Among 12 crystals that contain oxygen, I looked for one with a maximum zone-centre phonon frequency without LO shift of 416.2 cm⁻¹, give or take 20.0 cm⁻¹. Each candidate was calculated separately with rev-vdW-DF2 in VASP.

These are the mean nearest-neighbour distance values from earlier calculations, one per candidate:

```
candidate,mean nearest-neighbour distance (Å)
WO2 (P6_3/mmc),2.051
Mg2CdSnO4 (Pm),2.100
Bi2O3 (Fd-3m),2.143
MgSnO2 (P4mm),2.063
NiO (P4/nmm),1.902
InPO3 (R3m),1.685
PbO (Pmn2_1),2.250
AlGaO3 (R3m),1.861
AuO2 (R-3m),2.115
BaO (P4/nmm),2.609
MgTiO3 (P4mm),1.885
SnO (P4/nmm),2.246
```

The earlier results for crystals that contain oxygen point to a trend: a larger mean nearest-neighbour distance mostly goes along with a lower maximum zone-centre phonon frequency without LO shift. That's what guides the choice here.

The first candidate is Bi2O3, and its maximum zone-centre phonon frequency without LO shift comes out at 595.2 cm⁻¹.

That's above the target. Next is PbO, whose mean nearest-neighbour distance is larger at 2.250 Å, and it gives 408.8 cm⁻¹.

This crystal fits 416.2 cm⁻¹, which means the search is over after two runs.